A crystal is sought among 13 crystals that contain silicon whose density lies within 0.2 g/cm³ of 6.3 g/cm³. The candidates are calculated in turn with SevenNet-0, run in SevenNet.

Known mean atomic masses of the candidates:

```
candidate   structure  mean atomic mass (u)
Li2MgSiO4       P-3m1                 16.28
TiNbSiGe           Pm                 60.37
SiSn             Ama2                 73.40
HfSiO4          I-4m2                 45.10
Hf2Si3N5       I4/mmm                 51.13
In4SiO8          C2/m                 47.34
SiSn         wurtzite                 73.40
ZrNbSi4          C2/m                 49.41
ZrCoRuSi2       I-4m2                 61.48
Si5C7              Cm                 18.71
HfPdSi           Pnma                104.33
SiGe5Sn3C9       P31m                 47.53
Si7GeC8          P3m1                 22.83
```

Among crystals that contain silicon, earlier results show a common trend: the higher the mean atomic mass, the higher the density, in most cases. This trend directs the search.

1. First, Li2MgSiO4 is calculated, with a density of 2.5 g/cm³.
2. The value is too low. Moving to a higher mean atomic mass, we calculate TiNbSiGe, whose mean atomic mass is 60.37 u, and obtain 6.3 g/cm³.

The search ends here after two runs: this crystal meets the target.